At which thickness of a film with (100) faces does the mean nearest-neighbour distance of LaNiBP (P4/nmm) come to 2.150 Å, within 0.002 Å? This was determined from r2SCAN calculations in the unnamed code. Runs can only be performed at the following settings: 6, 8.1, 10.1 and 12.1 Å.

The first run, at 10.1 Å, gives 2.159 Å.

The value is above the target. Since a single run does not show which way to go, a second one was made at 8.1 Å, giving 2.150 Å.

The target of 2.150 Å is thus met within tolerance, and the search stops here.